A search was made for the pressure at which the lattice parameter a of TiTaSi4 (F222) equals 4.6807 Å to within 0.0070 Å, using PBE as implemented in VASP. Calculations are available only at 0, 4, 8, 12 and 16 GPa, so the search is confined to these settings.

The first calculation, at 4 GPa, gives 4.7758 Å.

Because pressure usually shortens the lattice parameters, a result that is too high points to the side of the range where 8 GPa lies, and the run at that setting gave 4.7421 Å.

The straight line connecting the two latest results crosses the target at about 15.3 GPa, and the nearest available choice, 16 GPa, gives 4.6830 Å.

That result falls within the tolerance, which brought the search to an end.